Goal: a Young's modulus of 173 GPa (within 7 GPa) for GaN (zinc blende), to be reached by adjusting the share of Ga replaced by In. All runs used PET-MAD-S 1.6 in UPET 0.3.1. Only the settings 0, 25, 50, 75 and 100 % were available for runs.

Run 1 was made at 0 % and gave 277 GPa. The result of the first run, made at an end of the range of settings, was too high. That left only the settings on one side. 25 % was tried next and gave 235 GPa. The change went toward the target but did not reach it. A run further on, at 50 %, gave 200 GPa. From a straight line through the last two points, the target lay at about 69 %. At 75 %, the nearest available setting, the result was 170 GPa. This result was close enough to the target of 173 GPa, within the tolerance, and the search was finished.